I want to find the pressure at which the lattice parameter b of H10C15O2 (P-1) reaches 9.1073 Å, within 0.0200 Å, using r2SCAN+D3(BJ) calculations in the unnamed code. For this, I am restricted to runs at 0, 0.5, 1 and 2 GPa.

Run 1 at 0 GPa: 9.2793 Å. So far the result is too high. I know that pressure usually shortens the lattice parameters, so the next setting to try was 1 GPa. It gave 9.1537 Å. Still short of the target after a step the right way. I tried 2 GPa, further on: 9.0691 Å. End of search, no setting found. The results for the neighbouring settings 1 GPa and 2 GPa bracket 9.1073 Å, yet both miss the tolerance. Best is 2 GPa, giving 9.0691 Å. By linear interpolation the target would sit near 1.55 GPa.